The minimum direct gap of MgIn2GeO6 (P-6m2) depends on the pressure. We look for the setting that gives 1.03 eV, within 0.01 eV. Each run uses LAK in VASP. LDA provides the relaxed structures. The calculations here start from them. We can run the calculation only at 0, 2, 4, 6 and 8 GPa.

We start at 0 GPa. The result is 0.87 eV. With the first run placed at the extreme end of the range and its result too low, the search could only move in one direction. 4 GPa was therefore tried next, giving 0.98 eV. Fit a straight line to the last two points. It predicts the target at about 5.8 GPa. At 6 GPa, the nearest setting, we obtain 1.04 eV. That is close enough to 1.03 eV, and we stop here after three runs.